Goal: a maximum zone-centre phonon frequency without LO shift of 2032.45 cm⁻¹ for AlH3 (R-3c), within 6.00 cm⁻¹, by varying the pressure. All runs use PBEsol in VASP. Calculations can be run at 0, 5, 10, 15 and 20 GPa and at no other settings.

The first run, at 0 GPa, gives 1936.86 cm⁻¹. The first run was made at an end of the range, and its value falls short of the target. This leaves settings on one side only, and 10 GPa, run next, gives 2003.58 cm⁻¹. Drawing a straight line through the last two runs puts the target at about 14.3 GPa. The run at 15 GPa, nearest to it, gives 2034.05 cm⁻¹. This is within the tolerance, so the search ends.